Using PBEsol in VASP, we search for the pressure at which the mean nearest-neighbour distance of HfSnO4 (R-3m) equals 2.125 Å within 0.002 Å. Keep in mind that runs exist for 0, 5, 10, 15 and 20 GPa only.

Our first run is at 0 GPa. The result is 2.171 Å. At this point the result is too high, and pressure usually brings the atoms closer together. The search therefore continues with 10 GPa, which yields 2.147 Å. A linear estimate based on the last two runs points to about 19.2 GPa. We take the nearest available setting, 20 GPa, which gives 2.125 Å. This is within the tolerance, so the search ends here.